Among 8 crystals of space group P-4m2, we look for one with a net spin moment per atom of 1.066 μB ± 0.040 μB. Candidates are calculated one by one with PBEsol in VASP. The geometries come from a prior relaxation with PBE. The density of states near the Fermi level of every candidate is known from earlier calculations and listed below.

<table>
<tr><th>candidate</th><th>DOS within 0.2 eV of the Fermi level (states/eV per atom)</th></tr>
<tr><td>TiNbO4</td><td>0.668</td></tr>
<tr><td>TaCo3Rh3W</td><td>0.827</td></tr>
<tr><td>FeCoNi3Pt3</td><td>1.208</td></tr>
<tr><td>CrFeNi3Pt3</td><td>1.176</td></tr>
<tr><td>TiFeNi3Pt3</td><td>0.558</td></tr>
<tr><td>FeNi3PdPt3</td><td>1.011</td></tr>
<tr><td>V3Mn3Ga2N2</td><td>0.854</td></tr>
<tr><td>Mn3Zn2Cr3C2</td><td>0.902</td></tr>
</table>

In earlier results on crystals of space group P-4m2, the net spin moment per atom was mostly larger for those with a higher density of states near the Fermi level. This trend guides the choice.

The first candidate is TaCo3Rh3W, with a net spin moment per atom of 0.020 μB. The result lies below the target. A crystal with a higher density of states near the Fermi level comes next, FeCoNi3Pt3 (1.208 states/eV per atom), and gives 1.036 μB. This is the crystal the search was looking for. It took two runs.